Tuning Cd2Ag4GeSnS8 (Pm) to a wanted minimum direct gap by varying the pressure

At what pressure does Cd2Ag4GeSnS8 (Pm) reach a minimum direct gap of 0.98 eV, to within 0.01 eV? Calculations with r2SCAN in VASP can settle this. The settings available are 0, 1.5, 3 and 4.5 GPa. No other values can be run.

At 0 GPa the result is 0.89 eV.

Too low on the first try, and that try was already at one end of the range. So the remaining candidates all lie on one side, and the next run uses 3 GPa, giving 0.98 eV. The result is within the tolerance around the target, which ends the search after two runs.